Using PBEsol in Quantum ESPRESSO 7.5, we will search for the strain along [001] under uniaxial stress at which the volume per atom of Ba2ZrTiO6 (P4/mmm) comes to 13.50 Å³, allowing a deviation of 0.01 Å³. For this question, the allowed settings are -1.5, -1, -0.5 and 0 %. A run at any other setting is not possible.

At -0.5 %, the first run comes out at 13.58 Å³. So far the value is too high. Since stretching a crystal usually gives it more volume, the next setting should lie on the side this points to, so we try -1 %. It gives 13.54 Å³. Using a straight line through the two latest results, the estimate is about -1.50 %. The closest setting we can use is -1.5 %, and it yields 13.50 Å³. That is within the tolerance of the target, so the search is finished.

The table below lists every run described above, in the order in which it was made.

| strain (%) | volume per atom (Å³) |
|---|---|
| -0.5 | 13.58 |
| -1 | 13.54 |
| -1.5 | 13.50 |